### Search among crystals of space group F-43m for a chosen maximum atomic spin moment

Which of 10 crystals of space group F-43m has a maximum atomic spin moment of 1.75 μB, within 0.10 μB? The maximum atomic spin moment is calculated for one candidate at a time with PBEsol in GPAW. Earlier calculations give the density of states near the Fermi level of each candidate. They are listed below.

\begin{tabular}{lr}
\hline
candidate & DOS within 0.2 eV of the Fermi level (states/eV per atom) \\
\hline
MnAgPtSn & 0.377 \\
YZrFe4 & 0.746 \\
MnNiAgGe & 0.469 \\
Co2NiSn & 1.579 \\
Co4WMo & 1.668 \\
MnGaNiPt & 0.618 \\
SrTiCuH6 & 0.822 \\
ZrHfFe4 & 0.840 \\
FeCoNi2 & 1.094 \\
AlCoAgRu & 1.061 \\
\hline
\end{tabular}

Within crystals of space group F-43m, the maximum atomic spin moment is mostly smaller where the density of states near the Fermi level is higher. Earlier results show this trend. It guides which candidate comes next. The search starts with MnAgPtSn. The result is 3.68 μB. The result is above the target. The next candidate should have a higher density of states near the Fermi level. AlCoAgRu, at 1.061 states/eV per atom, gives 1.29 μB. Linear estimate from the last two results: density of states near the Fermi level of about 0.929 states/eV per atom. Nearest remaining candidate: ZrHfFe4, at 0.840 states/eV per atom. Result: 1.71 μB. That is close enough to 1.75 μB. This crystal is the one looked for.